**Search among crystals that contain magnesium for a wanted effective hole mass**

Among 9 crystals that contain magnesium, one with an effective hole mass of 2.303 mₑ to within 0.040 mₑ was sought. Candidates were calculated one at a time with WC in FLEUR MaX-R8.1. For every crystal, the structure entering these calculations had first been relaxed with PBE. From earlier calculations, the minimum direct gap is already known for every candidate. These values are collected below.

| candidate | structure | minimum direct gap (eV) |
|---|---|---|
| CsMgCl3 | P6_3/mmc | 5.020 |
| MgO | rock salt | 4.425 |
| MgZnO2 | R-3m | 2.673 |
| Mg2TiSiO6 | R3 | 3.423 |
| BaMg2AsP | P4mm | 1.231 |
| Mg3SO2 | P-3m1 | 0.414 |
| SrMgS2 | R-3m | 2.892 |
| Mg2AsI | R3m | 0.638 |
| MgZnO2 | P-4m2 | 1.801 |

For crystals that contain magnesium, earlier results indicate that the effective hole mass is mostly larger where the minimum direct gap is larger. This relation was used to choose candidates.

The first candidate is MgO, with a calculated effective hole mass of 0.838 mₑ.

Since the value is below the target, the next choice is CsMgCl3, whose minimum direct gap is larger at 5.020 eV. The result is 2.314 mₑ.

Because this result lies within the tolerance, this crystal is the one sought, identified after two runs.